# Matching a target band gap within a set of crystals of space group Pmm2 that contain oxygen

Out of 12 crystals of space group Pmm2 that contain oxygen, which one has a band gap of 0.66 eV, to within 0.08 eV? I calculated the candidates one by one with PBEsol in VASP 6.6.1.

For each candidate we already have the formation energy from earlier calculations:

| candidate | formation energy (eV/atom) |
|---|---|
| Ba2Sr3CdO6 | -2.439 |
| KInSeO | -1.070 |
| LiInSi2O6 | -2.292 |
| WTeO6 | -1.492 |
| KGaSeO | -1.159 |
| Zr2HfMoO8 | -3.094 |
| Sr2LaTaO6 | -3.035 |
| RbScSeO | -1.935 |
| Zr4SeO7 | -3.158 |
| W3SeO12 | -1.675 |
| Ta2O5 | -2.874 |
| Ta3SbO10 | -2.503 |

In crystals of space group Pmm2 that contain oxygen, the formation energy and band gap have tended to move in opposite directions in earlier results: a higher formation energy mostly means a smaller band gap. That guides the search.

1. Starting with Zr4SeO7, the calculated band gap is 1.16 eV.
2. The value is above the target. A crystal with a higher formation energy is needed, so I took Ta2O5 (formation energy of -2.874 eV/atom), and it gives 1.98 eV.
3. The result for Ta2O5 moved away from the target, against the rule of thumb, so the formation energy is not the only thing that matters here. Since the result is too high, I moved to a crystal with a higher formation energy, namely W3SeO12 (-1.675 eV/atom), which gives 0.71 eV.

That is within tolerance, so this crystal is the answer to the search.